This search looks for the strain along [110] under uniaxial stress at which MgSe (rock salt) has a phonon-limited electron mobility at 300 K across the stress of 153.8 cm²/(V s), within 2.0 cm²/(V s). Each run uses PBEsol in Quantum ESPRESSO. The mobility also draws on other calculations: HSE06 bands from VASP, and GGA electron–phonon couplings from Quantum ESPRESSO. Runs are available only at -1.5, 0, +1.5 and +3 %.

Run one is at 0 % and gives 146.6 cm²/(V s). The result is too low. To learn the direction, a second run is made at +1.5 %. It gives 129.7 cm²/(V s). The step went the wrong way, so the search turns back. The run at -1.5 % gives 153.6 cm²/(V s). No further runs are needed. The tolerance is met.